The biaxial strain in the (0001) plane required for a target density of SrHgO2 (R-3m)

The task is to find the biaxial strain in the (0001) plane at which SrHgO2 (R-3m) has a density of 6.54 g/cm³, within 0.01 g/cm³, using PBEsol in Quantum ESPRESSO. Calculations are available only at the following settings: -1.5, -0.75, 0, +0.75 and +1.5 %.

A first run is made at -0.75 %. It gives 6.76 g/cm³. The result is too high, and because stretching a crystal usually lowers its density, the next setting is +0.75 %. It yields 6.61 g/cm³. A linear estimate from the last two runs points to about +1.45 %. The closest setting available is +1.5 %, which gives 6.54 g/cm³. The target of 6.54 g/cm³ is thus met within the tolerance, and the search stops here.